Matching a required density of states at the Fermi level across crystals that contain lead

Using PBE in GPAW 26.7.0, we calculated the density of states at the Fermi level for one candidate at a time in order to find which of 12 crystals that contain lead reaches 0.23 states/eV per atom within 0.01 states/eV per atom. The mean nearest-neighbour distance of each candidate, as obtained in earlier calculations, appears in the table below.

```
candidate,structure,mean nearest-neighbour distance (Å)
TlPb,R-3m,3.526
RuPbO3,cubic perovskite,2.157
InPb,R-3m,3.461
GePb2C,R3m,2.444
Si2Pb,C2/m,2.469
Si2Ge3Pb2C,Fmm2,2.233
Na2In3Sn2Pb,Pmmm,3.334
La2In3Sn2Pb,Pmmm,3.368
MoPb2,I4/mmm,3.018
Pt3Pb,Cu3Au type,2.917
MgPb,R-3m,3.186
Li2In3Sn2Pb,Pmmm,3.227
```

The selection relied on a trend seen in earlier results for crystals that contain lead, in which a larger mean nearest-neighbour distance usually accompanies a higher density of states at the Fermi level.

1. TlPb was calculated first, with a density of states at the Fermi level of 0.48 states/eV per atom.
2. The result lies above the target. The next candidate, Pt3Pb, has a smaller mean nearest-neighbour distance (2.917 Å) and gave 0.32 states/eV per atom.
3. Joining the last two results by a straight line gives a mean nearest-neighbour distance of approximately 2.574 Å for the target. The candidate nearest to this, Si2Pb (2.469 Å), returned 0.07 states/eV per atom.

The search was therefore concluded without a match. The results, taken together with the guiding rule, place the mean nearest-neighbour distance of the sought crystal between 2.469 Å and 2.917 Å, whereas no remaining candidate lies in that interval. Of the crystals examined, Pt3Pb came nearest, with 0.32 states/eV per atom.